### Strain along [110] under uniaxial stress required for a target Fermi velocity in NiSi2 (fluorite)

For NiSi2 (fluorite), the strain along [110] under uniaxial stress is sought at which the Fermi velocity equals 6.57 ×10⁵ m/s to within 0.02 ×10⁵ m/s. The runs are done with PBEsol in VASP. The available settings are limited to -3, -2, -1 and 0 %.

At 0 %, the first result is 6.65 ×10⁵ m/s. With the extreme setting, the first result was too high. The search therefore continued on the one remaining side with −2 %, which gave 6.46 ×10⁵ m/s.

By a straight line through the two latest values, the target lies at about −0.8 %. At −1 %, the nearest setting, the result is 6.57 ×10⁵ m/s. This meets the target of 6.57 ×10⁵ m/s within the tolerance, and the search stops after three runs.